We search 14 crystals that contain tantalum for a volume per atom of 17.56 Å³, within 0.20 Å³, calculating one candidate at a time with vdW-DF-C09 in SIESTA.

The mean atomic mass of each candidate is already known and listed below.

| candidate | mean atomic mass (u) |
|---|---|
| Ba2TaBiO6 (R-3) | 76 |
| TaAl3 (I4/mmm) | 65 |
| TiTa (WC type) | 114 |
| TaNb2PO10 (Pm) | 40 |
| Ta3VS10 (Pm) | 65 |
| ScTaGe2O6 (Fm-3m) | 47 |
| Ta3Sn (Pm-3n) | 165 |
| TaSbO5 (Pm) | 55 |
| K2TaNbO6 (P4mm) | 45 |
| Ba2TaAlO6 (Fm-3m) | 58 |
| Sr2TiTaO6 (P4/mmm) | 50 |
| Ta3AlCo6Ir2 (Cm) | 109 |
| TaP (WC type) | 106 |
| TaAlRu2 (P4/mmm) | 103 |

Earlier results for crystals that contain tantalum show that those with a higher mean atomic mass mostly have a larger volume per atom. This guides the choice among the candidates. For K2TaNbO6, calculated first, the result is 12.72 Å³. The result is below the target. We turn to TaAlRu2, whose mean atomic mass is higher at 103 u, and obtain 14.55 Å³. The last value is too low. A higher mean atomic mass points to TiTa, at 114 u, which gives 17.44 Å³. Its value matches the target of 17.56 Å³ within the tolerance, so this is the crystal the search looked for.